Tuning the Young's modulus of NaLiS (half-Heusler) by share of Na replaced by Ag

Question: at which share of Na replaced by Ag does the Young's modulus of NaLiS (half-Heusler) reach 50 GPa, within 1 GPa? Answered by calculations with PBE in VASP 6.6.1. The admissible settings are 0, 25, 50, 75 and 100 %, and no others.

Starting at 0 %: 32 GPa. Since the first run already sat at an end of the range and came out too low, every remaining candidate lies on one side of it. Next: 50 %. Result: 39 GPa. Not yet at the target, though moving toward it. Run at 100 %: 51 GPa. The result lies within the tolerance around the target 50 GPa. The search stops after three runs.